The task is to find the share of Cd replaced by Mn at which CdTe (zinc blende) has a mean nearest-neighbour distance of 2.7821 Å, within 0.0009 Å. I use HSE06 in the unnamed code for the calculations. For this exercise, runs are possible at 0, 25, 50, 75 and 100 % only.

At 75 %, the first result is 2.7838 Å.

The value is above the target. With a single run I cannot tell the direction, so I try 25 % next and get 2.7969 Å.

The result moved the wrong way, so I turn around and run at 100 %. I get 2.7795 Å.

I have to stop without a setting that fits. 75 % and 100 % sit next to each other and bracket 2.7821 Å, but each result is outside the tolerance. Of the two, 75 % comes closest at 2.7838 Å. On a straight line between them, the target would be met at about 85 %.